**Crystals with the half-Heusler structure: identification of a crystal with a target Young's modulus**

To identify a crystal with a Young's modulus of 116.02 GPa (tolerance 7.00 GPa) among 8 crystals with the half-Heusler structure, candidates were calculated sequentially with HSE06 in the unnamed plane-wave code.

Values of volume per atom for each candidate, from earlier calculations, are listed below.

```
candidate  volume per atom (Å³)
CoPtSi                   13.440
TiNiGe                   14.666
InCuSn                   21.774
PtRhSi                   14.620
ZrNiGe                   16.619
InNiSn                   19.475
InAuSn                   24.468
TiPtGe                   17.375
```

For crystals with the half-Heusler structure, earlier results indicate that a larger volume per atom mostly goes with a lower Young's modulus. The next candidate is chosen on this basis.

For CoPtSi, the first candidate, the calculated Young's modulus is 232.34 GPa. Above target. Next is InNiSn, with a larger volume per atom (19.475 Å³). Result: 115.47 GPa. Result: InNiSn, with 115.47 GPa. The target of 116.02 GPa is met after two runs.